### Searching among crystals that contain boron for a chosen shear modulus

To find which of 12 crystals that contain boron reaches a shear modulus of 228 GPa within 8 GPa, candidates are calculated in turn with PET-OMAD-S in UPET. The volume per atom of each candidate is already known from earlier calculations and is listed in the table below.

```
candidate           volume per atom (Å³)
AlBAsN (R3m)                        12.4
CuBSe2 (P3m1)                       17.1
B12BiSb2As3P6 (Pm)                  13.6
GaB2N3 (Imm2)                        7.4
GaB2SbP2 (P3m1)                     16.3
ScTi2B6 (R-3m)                       8.8
RbBC7 (Amm2)                        13.7
Al3BAs2P2 (P3m1)                    19.4
InB3P4 (I-42m)                      14.3
LuB2 (P6/mmm)                       10.9
AlB2SbAsP (Cm)                      17.3
Ga3InB2Sb6 (P3m1)                   25.5
```

Earlier results for crystals that contain boron show that those with a larger volume per atom mostly have a lower shear modulus. This trend guides the choice of the next candidate.

The first candidate is LuB2, and its shear modulus comes out as 135 GPa.

Since the last result is too low, GaB2N3 is chosen next for its smaller volume per atom of 7.4 Å³. The calculation gives 224 GPa.

This crystal is therefore the one that was looked for, and the search ends here.